Using MS2 in GPAW 26.7.0, the ionisation energy was computed candidate by candidate to find, among 11 films with (110) faces, one at 5.052 eV within 0.070 eV. The geometries were taken from an earlier relaxation with PBE.

Values of the band gap from earlier calculations were available for all candidates and are given below.

```
candidate     crystal structure    film  band gap (eV)
PbTe(110)             rock salt  11.6 Å            0.4
LiGaS2(110)               I-42d  10.0 Å            3.2
LiZnN(110)         half-Heusler  10.4 Å            0.5
ZnS(110)            zinc blende   9.6 Å            2.7
Cs2GeF6(110)              Fm-3m   6.5 Å            6.5
KCl(110)              CsCl type  16.3 Å            4.8
GaP(110)            zinc blende   7.8 Å            1.5
ZrSnSe4(110)               Imma   5.4 Å            1.0
Ga2SbP(110)              Pmn2_1  10.7 Å            1.1
AlP(110)            zinc blende   7.8 Å            1.8
GaAs(110)           zinc blende  12.2 Å            1.1
```

Previous results on films with (110) faces showed the band gap and the ionisation energy mostly rising together, those with a larger band gap having a higher ionisation energy. This guided the search. The first candidate was LiZnN(110), with a calculated ionisation energy of 3.760 eV. As the result was too low, ZnS(110) followed, with a larger band gap of 2.7 eV. It gave 6.258 eV. A linear estimate from the last two results indicated a band gap of about 1.6 eV. The nearest remaining candidate, GaP(110) (1.5 eV), yielded 5.652 eV. Since the value exceeded the target, the next candidate was chosen with a smaller band gap. The calculation for Ga2SbP(110) (1.1 eV) yielded 5.032 eV. The result met the target of 5.052 eV within the tolerance, and this crystal was taken as the one sought.